The aim is to find, among 11 crystals that contain hafnium, a crystal whose longitudinal speed of sound is 4.396 km/s within 0.100 km/s. Each candidate is calculated in turn with PET-MAD-S 1.6 in UPET.

From earlier calculations, the mean nearest-neighbour distance of every candidate is already known.

| candidate | structure | mean nearest-neighbour distance (Å) |
|---|---|---|
| Zr3HfN4 | C2/m | 2.2695 |
| ZrHf2TiN4 | Cm | 2.2147 |
| MgHfZn4 | Pmma | 2.6771 |
| HfTiC2 | Pmmn | 2.2094 |
| HfNF | half-Heusler | 2.2243 |
| Hf2Ti2SeS7 | Cm | 2.4555 |
| HfPdGe2 | P4/mmm | 2.7999 |
| LiHfGe | I4/mmm | 2.7025 |
| ZrHf4N5 | R-3m | 2.2586 |
| HfTi2N3 | I4/mmm | 2.1034 |
| Zr2HfN4 | Imma | 2.1180 |

Among crystals that contain hafnium, a larger mean nearest-neighbour distance mostly goes with a lower longitudinal speed of sound, according to earlier results. The choice of candidate follows this. The search starts with HfNF, which gives 5.631 km/s. That is too high, so a crystal with a larger mean nearest-neighbour distance comes next: Zr3HfN4, with 2.2695 Å. It gives 6.627 km/s. Against expectation, the value for Zr3HfN4 moves off target. Other factors besides mean nearest-neighbour distance play a part, and the search goes on. Since the value is too high, LiHfGe follows, with its larger mean nearest-neighbour distance of 2.7025 Å. The result is 4.426 km/s. Its result matches the target of 4.396 km/s within the tolerance, and the search stops after three runs.